We want to find the share of Ni replaced by Co at which Ni3Cu (R-3m) has a volume per atom of 11.11 Å³, give or take 0.01 Å³. To find it, we run EAM calculations in LAMMPS. The available settings are limited to 0, 16.7, 66.7 and 83.3 %.

Starting at 83.3 %, the result is 11.27 Å³. The value from the first run, made at one end of the range of settings, is too high. The remaining candidates all lie on one side of it. Taking 16.7 % next, we get 11.13 Å³. Drawing a straight line through the last two results, we expect the target near 7 %. We take the closest available setting, 0 %, and get 11.11 Å³. That meets the target: at 0 % the value is 11.11 Å³, close enough to 11.11 Å³, after three runs in total.